Target: a density of 5.369 g/cm³ within 0.300 g/cm³, among 12 crystals of space group R-3m. Each candidate is calculated in turn with vdW-DF3-opt1 in Quantum ESPRESSO. Mean atomic mass, already known, for each candidate:

```
candidate	mean atomic mass (u)
TaPd	143.69
PdRuO2	59.87
Sc2GeTe	72.54
Sc2GeSe	60.38
PdIrO2	82.66
Bi	208.98
As	74.92
Sc2GeS	48.65
SrTl2O2	105.68
SrZnO2	46.25
CoPdO2	49.34
P	30.97
```

Among crystals of space group R-3m, those with a higher mean atomic mass have mostly had a higher density in earlier results, which guides the search.

Candidate 1 is As, with a density of 5.801 g/cm³.

The value is above the target, so the next candidate has a lower mean atomic mass. This is Sc2GeSe (60.38 u), which gives 4.976 g/cm³.

Linear estimate for mean atomic mass: about 67.31 u. Next Sc2GeTe, the nearest remaining at 72.54 u: 5.338 g/cm³.

This crystal is the one looked for, and the search ends here.